### Finding a crystal with a chosen maximum zone-centre phonon frequency without LO shift among crystals of space group P-3m1

Among 15 crystals of space group P-3m1, one with a maximum zone-centre phonon frequency without LO shift of 171.69 cm⁻¹ is wanted, to within 20.00 cm⁻¹. The maximum zone-centre phonon frequency without LO shift is obtained for each candidate in turn with PET-OMAD-S, using UPET 0.3.1. For each candidate, the bulk modulus is already known from previous calculations and is tabulated below.

```
candidate   bulk modulus (GPa)
ZrMoN2                   281.8
Al3AsP2                   95.2
Sn3Te2S                   48.9
SnPb2SeS2                 53.3
TaMoC2                   319.6
Cd6SeS5                   75.8
Zr2TaC2N                 252.3
HfTa5C6                  293.8
Ti2MoN3                  284.5
Tl2PdSi2                  56.4
TiTa5C6                  292.6
Ti3Mo3C2O4               256.8
ZrTa5C6                  290.1
CaMg2N2                  109.0
ZrNb2MoN4                292.1
```

The choice is guided by earlier results for crystals of space group P-3m1: within that group, those with a higher bulk modulus mostly show a higher maximum zone-centre phonon frequency without LO shift. For ZrMoN2, the first candidate, the maximum zone-centre phonon frequency without LO shift comes out at 839.57 cm⁻¹. Since the result exceeds the target, Sn3Te2S is chosen next for its lower bulk modulus of 48.9 GPa. Its value is 172.21 cm⁻¹. This crystal matches the target within the tolerance and is the one sought.